We seek, among 11 crystals that contain oxygen, a crystal with a shear modulus of 106.07 GPa to within 2.00 GPa. Each candidate is calculated in turn with PET-OMAD-S, using UPET 0.3.1.

Earlier calculations provide the volume per atom for every candidate, as collected below.

```
candidate	structure	volume per atom (Å³)
NaSb3O9	P6/mmm	14.43
Li2ZrMoO6	R3	10.63
K2TaNbO6	Fm-3m	12.67
ZrW3O8	P2/m	11.45
Mg3ZnO4	Cmmm	9.46
PbAs2O6	P-31m	12.96
YNbO4	C2/c	12.09
TiSO	P2_13	12.89
InAgO2	P6_3/mmc	14.68
Sr4SeO3	Pm-3m	20.78
Li4WO4	I4/m	10.05
```

Earlier results for crystals that contain oxygen show that those with a larger volume per atom mostly have a lower shear modulus. This guides the choice among the candidates.

The first candidate is Li2ZrMoO6, whose shear modulus comes out as 64.86 GPa. Since the result falls short of the target, we turn to a smaller volume per atom and take Mg3ZnO4, with 9.46 Å³, which gives 107.19 GPa. With this value inside the tolerance, the crystal in question has been found.